We want to find the biaxial strain in the (001) plane at which Zn3CdO4 (Cm) has a density of 6.019 g/cm³, give or take 0.005 g/cm³. The runs use PBEsol+D3 in SIESTA. The choice is limited to 0, +1.2, +2.4 and +3.6 %. Runs at other settings are not possible.

The first run, at +3.6 %, gives 5.996 g/cm³. The result so far is too low, and stretching a crystal usually lowers its density. On that basis the search continues with +1.2 %, which returns 6.056 g/cm³. Following a straight line through the last two runs leads to roughly +2.7 %. The closest available setting, +2.4 %, yields 6.020 g/cm³. This is within the tolerance, so the search ends here.